Pressure as a control on the lattice parameter a of In4SeS5 (C2)

The aim is to find the pressure at which In4SeS5 (C2) attains a lattice parameter a of 11.5754 Å, to within 0.0090 Å. Calculations with PBE in VASP provide the answer. Only the settings 0, 1, 2 and 4 GPa enter the calculations, so the answer must come from among them.

Starting at 0 GPa, we find 11.6766 Å. The current result is too high, and pressure usually shortens the lattice parameters. The next run therefore uses 1 GPa and yields 11.6244 Å.

A straight line through the last two runs reaches the target at about 1.9 GPa. The nearest available setting is 2 GPa, and it gives 11.5782 Å. This is within the tolerance of the target value, so the search ends.